Task: among 10 antimony-doped crystals, identify one whose maximum gap near the Fermi level is 1.10 eV to within 0.03 eV. The maximum gap near the Fermi level is obtained with rev-vdW-DF2 calculations in VASP, one crystal at a time.

The following table lists the distance to the site's neighbours for each candidate, taken from earlier calculations.

| candidate | crystal structure | defect | mean distance to neighbours (Å) |
|---|---|---|---|
| Mo2Te3Se | Pmm2 | Sb-doped, cell of 24 atoms | 2.7769 |
| Bi2Te3 | R-3m | Sb-doped, cell of 35 atoms | 3.0514 |
| W2Te2SeS | P3m1 | Sb-doped, cell of 24 atoms | 2.7880 |
| PbSe | Cmcm | Sb-doped, cell of 24 atoms | 3.1673 |
| PbHClO | Pnma | Sb-doped, cell of 32 atoms | 2.2148 |
| SiSn2S4 | P2_1/c | Sb-doped, cell of 28 atoms | 2.6994 |
| W2Te3S | P3m1 | Sb-doped, cell of 24 atoms | 2.7513 |
| Al2TeSe | P3m1 | Sb-doped, cell of 32 atoms | 2.6536 |
| WTeSe | P-6m2 | Sb-doped, cell of 24 atoms | 2.7465 |
| ScGeBiTe4 | R3m | Sb-doped, cell of 28 atoms | 3.0901 |

Earlier results for antimony-doped crystals show that those with a larger distance to the site's neighbours mostly have a smaller maximum gap near the Fermi level. This guides the choice. Candidate 1 is Sb-doped PbHClO, with a maximum gap near the Fermi level of 2.22 eV. Above target, so the next candidate has a larger distance to the site's neighbours. This is Sb-doped SiSn2S4, at 2.6994 Å, giving 1.08 eV. This crystal therefore meets the requirement, which ends the search.